## Setting the density of states near the Fermi level of VNi2 (Immm) by thickness of a film with (001) faces

For VNi2 (Immm), the thickness of a film with (001) faces is sought that brings the density of states near the Fermi level to 1.21 states/eV per atom, within 0.04 states/eV per atom, using PBEsol calculations in SIESTA. The accessible settings are limited to 3.7, 7.4, 11.1 and 14.8 Å.

Run one, at 14.8 Å: 1.08 states/eV per atom. An extreme setting was tried first and returned a value below the target. The search continues on the one side left, with 7.4 Å, which gives 1.40 states/eV per atom.

The target lies between the results at 7.4 Å and 14.8 Å, so the next run is at 11.1 Å. It gives 1.19 states/eV per atom. That result meets the target of 1.21 states/eV per atom within the tolerance. The search stops after three runs.

The runs, in the order performed, are as follows.

| thickness (Å) | DOS within 0.2 eV of the Fermi level (states/eV per atom) |
|---|---|
| 14.8 | 1.08 |
| 7.4 | 1.40 |
| 11.1 | 1.19 |